# Matching a wanted elastic constant C33 within crystals of space group P-4m2 that contain nitrogen

Among 15 crystals of space group P-4m2 that contain nitrogen, find one with an elastic constant C33 of 196 GPa (tolerance 7 GPa). Calculations: MACE-MPA-0 in MACE 0.3.16, one candidate per run.

Earlier calculations give the mean nearest-neighbour distance of each candidate:

| candidate | mean nearest-neighbour distance (Å) |
|---|---|
| TiAlN2 | 1.9241 |
| In2PN | 2.3081 |
| RbMnCuN2 | 2.1799 |
| RbScNiN2 | 2.2739 |
| Cr3Fe3Ni2N2 | 2.0237 |
| GaInN2 | 2.0358 |
| Sc2AlInN4 | 2.0492 |
| Al2PN | 2.0494 |
| Zr2Mn3Fe3N2 | 2.0977 |
| Al3BP2N2 | 1.9658 |
| Al2Ga3InN6 | 1.9569 |
| RbTiCuN2 | 2.2149 |
| V3Mn3Ga2N2 | 2.1074 |
| Ga3BP2N2 | 2.0088 |
| RbAlCuN2 | 2.1924 |

For crystals of space group P-4m2 that contain nitrogen, previous calculations show mean nearest-neighbour distance and elastic constant C33 mostly moving in opposite directions: a larger mean nearest-neighbour distance, a lower elastic constant C33. The choice follows from that.

I started with In2PN. Its elastic constant C33 comes out as 92 GPa.

Fell short. Next, RbMnCuN2, whose mean nearest-neighbour distance is smaller at 2.1799 Å, gives 88 GPa.

RbMnCuN2 breaks the rule of thumb and moves away from the target. The mean nearest-neighbour distance isn't everything. As the value fell short of the target, Sc2AlInN4, whose mean nearest-neighbour distance is smaller at 2.0492 Å, was calculated next and gave 136 GPa.

Too low. A smaller mean nearest-neighbour distance should help, so the next candidate is Al3BP2N2, with a mean nearest-neighbour distance of 1.9658 Å. It gives 200 GPa.

That is the one, so no further candidates need to be checked.